Calculations with PBE in VASP are used to find at which biaxial strain in the (111) plane the minimum direct gap of LiPb2IO6 (Fm-3m) equals 2.42 eV, within 0.01 eV. Calculations are available only at -3, -1.5, 0, +1.5 and +3 %.

Starting at 0 %, the result is 2.34 eV. The result lies below the target. Since one run cannot show the direction, a second one is made at +3 %. It yields 2.20 eV. On a straight line through the last two runs, the target falls at roughly -1.7 %. The next run is therefore at -1.5 %, which gives 2.38 eV. Drawing a straight line through the last two results puts the target near -2.5 %. The run is made at -3 %, the nearest available setting, and gives 2.42 eV. Since the value is now within the tolerance, no further runs are needed. The search took four runs in all.